Sought here is the strain along [0001] under uniaxial stress at which NbB2 (P6/mmm) attains a density of 6.90 g/cm³, within 0.01 g/cm³, as calculated with PBEsol in the unnamed code. At present, runs can be set up at -2, -1, 0, +1 and +2 % only.

With the first setting, 0 %, the value is 6.97 g/cm³. It is known that stretching a crystal usually lowers its density. As the current value is too high, the next setting is +2 %, and it gives 6.90 g/cm³. The target of 6.90 g/cm³ is met within the tolerance, and no further runs are needed.